The aim is to find the thickness of a film with (11-20) faces at which AgBr (wurtzite) has an electron affinity of 3.94 eV to within 0.02 eV, using PBE0+D3(BJ) in the unnamed plane-wave code. The geometries used here come from an earlier relaxation with PBEsol. The settings open to us are limited to 4.4, 8.7, 13.1 and 17.4 Å.

The first run, at 17.4 Å, gives 4.00 eV. Starting from an extreme setting gave a value above the target. That leaves only the settings on one side, and 8.7 Å comes next, at 3.69 eV.

The target is enclosed by 8.7 Å and 17.4 Å. A run at 13.1 Å, between them, yields 3.94 eV. Close enough to 3.94 eV, so the search is complete.